This section concerns the pressure needed for the lattice parameter c of FeCo3Ge (Cmcm) to reach 3.9666 Å, within a tolerance of 0.0020 Å. I ran r2SCAN calculations in the unnamed code at successive settings. Calculations can be carried out only at the following settings: 0, 2, 4 and 6 GPa.

I started the search at 4 GPa, which gave 3.9800 Å. It is known that pressure usually shortens the lattice parameters. As my value so far was too high, I moved to 6 GPa, where the calculation gave 3.9672 Å. With this value inside the tolerance, I stopped the search after two runs in total.